Among 12 films with (10-10) faces, one is to be found whose net spin moment per atom equals 0.508 μB within a tolerance of 0.050 μB. The candidates are calculated one after another, with PBEsol in GPAW 26.7.0.

Earlier calculations give the mean nearest-neighbour distance of the candidates, which is tabulated below.

```
candidate        crystal structure                     film  mean nearest-neighbour distance (Å)
FePd(10-10)              NiAs type                    9.3 Å                                 2.56
MnZnSe2(10-10)               P-3m1                    6.5 Å                                 2.60
CoPd(10-10)                      –   9 Å, Co at the surface                                 2.51
CrPtBiSb(10-10)                  –   7 Å, Bi at the surface                                 2.70
CoNi2O3(10-10)               P-3m1                    5.0 Å                                 1.82
CrPtTe4(10-10)               P-3m1                    3.4 Å                                 2.63
Ta4V2C3(10-10)                   –    8 Å, V at the surface                                 2.10
CrFeTe2(10-10)               P-3m1                   10.4 Å                                 2.57
CrPtSbAs(10-10)                  –   7 Å, As at the surface                                 2.61
Fe3TeSe2(10-10)                  –  10 Å, Te at the surface                                 2.47
Nb4V2C3(10-10)                   –    8 Å, V at the surface                                 2.10
CrTe(10-10)              NiAs type                    3.5 Å                                 2.75
```

For films with (10-10) faces, earlier results indicate that the net spin moment per atom is mostly larger where the mean nearest-neighbour distance is larger. This trend is used in choosing the next candidate.

1. The first candidate chosen is FePd(10-10). Its net spin moment per atom is calculated as 1.627 μB.
2. The value lies above the target. A candidate with a smaller mean nearest-neighbour distance is therefore needed, and CoNi2O3(10-10), with 1.82 Å, is calculated, giving 0.490 μB.

The crystal sought has thus been found, after two runs.